We used VASP with PBEsol to work out which strain along [0001] under uniaxial stress gave AlGa5N6 (R3) a minimum direct gap of 2.291 eV, allowing 0.001 eV either way. Only the settings -1, -0.5, 0, +0.5 and +1 % are admissible for the calculations.

Our first try was at 0 %, which came out at 2.258 eV. The value so far was too low. One point could not tell us the direction, so a second run at −0.5 % was needed, and it gave 2.291 eV. So we had hit the target within the tolerance and stopped.